The task is to find which of 12 crystals that contain silicon has a maximum zone-centre phonon frequency without LO shift of 772 cm⁻¹, within 20 cm⁻¹. The maximum zone-centre phonon frequency without LO shift is calculated for one candidate at a time, with PW91 in VASP. The table below gives the mean atomic mass of each candidate, which is already known.

```
candidate    structure  mean atomic mass (u)
SiSn2Pb          P-4m2                118.18
HfSiC2           P-4m2                 57.65
Si7Ge8Sn         P-4m2                 56.02
CoSi2         fluorite                 38.37
SiGe              Pmma                 50.36
RuSi         CsCl type                 64.58
Si2GeSn           P3m1                 61.88
SiGe          wurtzite                 50.36
Si3Ge             P3m1                 39.22
SiC        zinc blende                 20.05
SiGe3              R3m                 61.49
SiGe              Pmna                 50.36
```

Earlier results for crystals that contain silicon show that those with a higher mean atomic mass mostly have a lower maximum zone-centre phonon frequency without LO shift, and we use this to guide the choice of the next candidate. The first candidate is SiGe (wurtzite), whose maximum zone-centre phonon frequency without LO shift comes out at 397 cm⁻¹. As this falls short, the next choice is SiC, whose mean atomic mass of 20.05 u is lower, and its result is 774 cm⁻¹. This is the crystal we were looking for, so the search ends here after two runs.